I search for the pressure that gives Re2WSnTe8 (Pm) a change in volume per atom of -11.513 %, within 0.300 %. The runs use PBE+D3(BJ) in VASP. The available runs cover 2, 4, 6 and 8 GPa, with nothing in between.

The first result, at 4 GPa, is -7.496 %. Too high so far, and one point does not show which way to move. A second run at 8 GPa gives -11.541 %. That is within the tolerance, and the search stops here. Interpolating between the runs, exactly -11.513 % would come at about 7.97 GPa.